Target mean nearest-neighbour distance for BaO (rock salt): search over pressure

The pressure is sought at which BaO (rock salt) has a mean nearest-neighbour distance of 2.7725 Å, to within 0.0020 Å. The mean nearest-neighbour distance is calculated with r2SCAN using GPAW. Calculations are available only at the following settings: 0, 1, 2 and 4 GPa.

A first calculation at 0 GPa gives 2.7855 Å. It is known that pressure usually brings the atoms closer together. As the value was too high, the search moved to 2 GPa, and the result was 2.7622 Å. A linear estimate based on the last two runs points to about 1.1 GPa, and the nearest available setting, 1 GPa, yields 2.7735 Å. This lies within the tolerance of the target value, and the search ends here.